Selecting from crystals that contain potassium by band gap

Among 15 crystals that contain potassium, we look for one whose band gap equals 4.40 eV to within 0.20 eV. The band gap is calculated with WC in GPAW, one candidate after another.

As a guide, the following table gives the known mean atomic mass of each candidate.

```
candidate          structure  mean atomic mass (u)
KZnBi                 P4/nmm                 104.5
KCdSb                 P4/nmm                  91.1
K2PdBr4               P4/mmm                  72.0
KSnSb                 P6_3mc                  93.2
K3NaSe2O6                P-3                  32.9
K3Sb                   Fm-3m                  59.8
K2Hg2BiSb              P-6m2                 135.0
KNaTe                   Pnma                  63.2
K3NaTeSeO6                P3                  36.9
K4Br2O                I4/mmm                  47.5
K2MoCl6                Fm-3m                  43.0
K2Na2Br2O             I4/mmm                  42.9
KLaSn2O6              P4/mmm                  51.1
KTaO3       cubic perovskite                  53.6
K2TaNbO6              P4/mmm                  44.8
```

For crystals that contain potassium, earlier results suggest that the mean atomic mass and the band gap tend to move in opposite directions: a higher mean atomic mass mostly comes with a smaller band gap. This helps us choose among the candidates.

Beginning with KCdSb, we find a band gap of 0.00 eV. Since the value is too low, the search turns to a lower mean atomic mass, choosing K3NaTeSeO6 (36.9 u). It gives 3.89 eV. As the last result is too low, we pick K3NaSe2O6, whose mean atomic mass of 32.9 u is lower, and find 4.31 eV. The result lies close enough to the target of 4.40 eV, and this crystal is therefore the one sought.